## Determination of the share of Te replaced by Se at which Li2YSbTe4 (P2/m) attains a specified volume per atom

A value of the share of Te replaced by Se is sought for which Li2YSbTe4 (P2/m) has a volume per atom of 23.360 Å³, within 0.300 Å³. The volume per atom is calculated with r2SCAN using the unnamed plane-wave code. Runs are limited to the following settings: 0, 25, 50, 75 and 100 %.

At 50 %, a value of 26.358 Å³ is obtained.

Too high a value is obtained, and with one run alone the direction cannot be judged. A second run at 100 % gives 23.259 Å³.

The tolerance is met, and no further runs are needed. In all, two runs were made.

The exact target, 23.360 Å³, corresponds to about 98.4 % when the runs are interpolated.